We search 14 crystals that contain hafnium for a band gap of 4.1 eV, allowing 0.2 eV. The candidates are calculated one after another with LDA, using GPAW 26.7.0. The geometry of each crystal was taken from a previous relaxation with PBE.

The mean atomic mass of every candidate is already known and is listed below.

```
candidate   structure  mean atomic mass (u)
HfTi2O6          C222                 41.14
Hf2TiSiO8        Cmm2                 46.74
BaSrHf2S6       P-6m2                 77.43
HfSi2O6            C2                 36.74
Zr3Hf3N8         Imm2                 65.80
HfZn2GeO6          R3                 47.79
HfSiO4          P-4m2                 45.10
HfV2MoO8         Cmmm                 42.03
HfFe6Ge6       P6/mmm                 73.03
Sr2HfNbO6      P4/mmm                 54.26
Zr4Hf3In         Pmm2                126.90
HfSiC2            R3m                 57.65
HfNbC2           Pmmn                 73.85
Hf4Te3SO20         Pm                 51.74
```

Earlier results for crystals that contain hafnium show that those with a higher mean atomic mass mostly have a smaller band gap. This guides the choice.

1. The search starts with HfSiO4, which gives 2.1 eV.
2. The result is below the target. We therefore turn to a crystal with a lower mean atomic mass, namely HfSi2O6 (36.74 u), and obtain 4.8 eV.
3. A linear estimate based on the last two results points to a mean atomic mass of about 38.91 u. We take HfTi2O6, whose mean atomic mass of 41.14 u is closest among those left, and get 3.6 eV.

To summarize the outcome: the wanted crystal should have a mean atomic mass between 36.74 u and 41.14 u, judging by the results and by the rule used throughout. None of the untried candidates lies there, so the search stops without a match. For reference, the closest value is 3.6 eV, found for HfTi2O6.